Question: which of 13 crystals of four elements has a Debye temperature of 539.2 K, within 20.0 K? Debye temperature was calculated one candidate at a time with MACE-MPA-0 in MACE. Known mean nearest-neighbour distances from earlier calculations, per candidate:

| candidate | structure | mean nearest-neighbour distance (Å) |
|---|---|---|
| In4Au4Sn3Sb | Pm | 2.903 |
| ZrHfNb2O8 | P2 | 2.018 |
| Mg4ZrSnO8 | F-43m | 2.028 |
| Mg2In2HgSn | Pm | 3.100 |
| ZnNiSeS | Cm | 2.313 |
| BaCa3Sb2O | I4mm | 2.806 |
| CoNi5Ir2Si8 | Pm | 2.303 |
| Hf4Al6AgAu | C2/m | 2.781 |
| Ti3V3Al2C4 | P3m1 | 2.185 |
| Zn2GaAgTe4 | I-42m | 2.696 |
| Sr2HfPbO6 | C2/m | 2.179 |
| TaNb3Sb2As2 | Cm | 2.669 |
| Si3GeSn2N8 | Cc | 1.792 |

Among crystals of four elements, a larger mean nearest-neighbour distance has mostly gone with a lower Debye temperature in earlier results, so the search uses that.

I started with ZnNiSeS. Result: 256.1 K. Below target, so the next candidate has a smaller mean nearest-neighbour distance: Si3GeSn2N8 at 1.792 Å. It gives 539.1 K. This crystal meets the target within the tolerance. Total: two runs.